A step-by-step search among crystals of space group Imm2 for a target density

Our task is to find a crystal. It should have a density of 13.082 g/cm³, within 0.400 g/cm³. The candidates are 16 crystals of space group Imm2, and we calculate them one by one with PBEsol in VASP. Before starting, look at the mean atomic mass. The table gives it for all candidates.

```
candidate     mean atomic mass (u)
Ta3NbN4                      86.47
Ta3Nb2Si2C3                  82.09
AlGa3InAs5                   72.56
Mg2CdSnO4                    42.97
ZrHfMoN3                     67.95
TaNbV2O8                     41.98
CoCuAg                       76.78
Ti2WCN2                      53.27
ZrTa2W2C5                    88.09
Al3BiAsP                     65.97
Al3As2N                      40.80
LaSmPt2Rh2                  147.54
Y2Sc2Ga2InN7                 44.29
PtReTe2S2                   116.77
TiCrSi2                      39.01
B3PN2                        15.24
```

Earlier work on crystals of space group Imm2 gives us a hint. If the mean atomic mass is higher, the density is mostly higher as well. We follow this hint when choosing.

The first candidate is Ti2WCN2. Its density comes out as 9.124 g/cm³.

This result is too low. So we pick a crystal with a higher mean atomic mass. We choose ZrTa2W2C5, whose mean atomic mass is 88.09 u. It gives 13.357 g/cm³.

This crystal is the one we wanted. The search ends after two runs.